For Ta4MoS10 (single layer), I searched for the biaxial strain in its plane that gives a work function of 5.877 eV within 0.005 eV, using PBE in the unnamed code. There are no runs outside 0, +0.8, +1.6 and +3.2 %, so intermediate settings cannot be checked.

Starting at +1.6 % gives 5.928 eV. The value is above target. To find the direction, a second run at +3.2 % gives 5.973 eV. A straight line through the last two runs hits the target at about −0.21 %. The nearest available setting is 0 %, which gives 5.880 eV. The target was 5.877 eV, and this result is within the tolerance, which ends the search.